Which crystal, of 13 crystals of four elements, reaches a formation energy of -1.6613 eV/atom, within 0.1000 eV/atom? Candidates are calculated singly with MACE-MPA-0+D3(BJ) in MACE 0.3.16.

From earlier calculations, the volume per atom is known for every candidate:

| candidate | structure | volume per atom (Å³) |
|---|---|---|
| BaSrAs4O12 | P2/m | 13.273 |
| ZrHf2GeO8 | Cm | 13.397 |
| ZrPtSe2S2 | Pm | 21.716 |
| BaCaSn2O6 | I-42m | 13.552 |
| Al2Ag2SeS3 | C2 | 21.704 |
| Cs2LiLaBr6 | Fm-3m | 35.303 |
| RbKSn2O3 | R-3m | 23.077 |
| LaScAl2O6 | P4/mmm | 10.153 |
| BaSr2Zr3O9 | P-3m1 | 14.757 |
| ScAlAg2O4 | P-6m2 | 12.530 |
| Ga3InTeSe3 | P3m1 | 27.020 |
| ZrHf2TiS8 | P2/m | 21.171 |
| Sr2HfTiO6 | I4/m | 12.842 |

Earlier results for crystals of four elements suggest that a larger volume per atom usually comes with a higher formation energy. The search uses this. The search starts with BaCaSn2O6, which gives -2.4503 eV/atom. The result falls short of the target, so a crystal with a larger volume per atom follows. ZrHf2TiS8, with 21.171 Å³, gives -1.5942 eV/atom. A match. Search finished after two runs.